# Dependence of the in-plane stress of IrRu3O8 (Cmmm) on the biaxial strain in the (010) plane

The question here is which biaxial strain in the (010) plane gives IrRu3O8 (Cmmm) an in-plane stress of −14.733 GPa, within 1.000 GPa. It is answered by a series of PBE calculations in CP2K 2026.2. Calculations are available only at the settings -2, -1, +1 and +2 %.

At +2 %, the first calculation yields 11.816 GPa. The value so far is too high. Since more stretching needs more tensile stress, the next run used −1 %, which gave −6.810 GPa. A straight line fitted to the previous two runs crosses the target at about −2.3 %. The next calculation uses the closest available setting, −2 %, and yields −14.341 GPa. This meets the target of −14.733 GPa within the tolerance, and the search concludes after three runs.